The goal is a mean nearest-neighbour distance of 2.6855 Å, within 0.0010 Å, for ZrSe2 (CdI2 type), and the setting we vary is the biaxial strain in the (0001) plane. All runs use PBE+D3(BJ) in GPAW. Runs are only possible at the following settings: 0, +1, +2 and +3 %.

At +1 %, the first calculation yields 2.6891 Å.

Our current value is too high. Physics points the way here: stretching a crystal usually moves its atoms apart. Following that, we moved to 0 % and obtained 2.6817 Å. We have to stop here without a match. The settings 0 % and +1 % sit next to each other, and their results bracket the target of 2.6855 Å, but both miss it by more than the tolerance allows. The better one is +1 %, at 2.6891 Å, and a straight line between them crosses the target near +0.5 %.